The task is to identify which of 9 crystals of space group Cm reaches a bulk modulus of 128 GPa within 4 GPa. Calculations with PBEsol in the unnamed code treat one candidate at a time.

Earlier calculations give the mean nearest-neighbour distance of each candidate, listed in the following table.

| candidate | mean nearest-neighbour distance (Å) |
|---|---|
| Si2C | 1.86 |
| Al2GaInSbAs3 | 2.50 |
| Mg2Zn4Te3S3 | 2.43 |
| Ga3InAs4 | 2.47 |
| GeSn2TeSe3 | 2.79 |
| Mg2CdHg3S6 | 2.49 |
| Ti3VO8 | 1.84 |
| Zn2TeSe | 2.49 |
| AlInBP3 | 2.14 |

Among crystals of space group Cm, a larger mean nearest-neighbour distance mostly goes with a smaller value of bulk modulus, according to earlier results. The search makes use of this.

The calculation for GeSn2TeSe3, taken first, yields 47 GPa. Too low a value calls for a smaller mean nearest-neighbour distance, so AlInBP3 (2.14 Å) follows. It gives 95 GPa. The result lies below the target. The search therefore moves to Si2C, whose mean nearest-neighbour distance is smaller at 1.86 Å, and obtains 142 GPa. No untried candidate has a mean nearest-neighbour distance between 1.86 Å and 2.14 Å, which is the range that the guiding rule and the results so far indicate for the wanted crystal. The search therefore stops at this point. Its closest result was the value of 142 GPa for Si2C.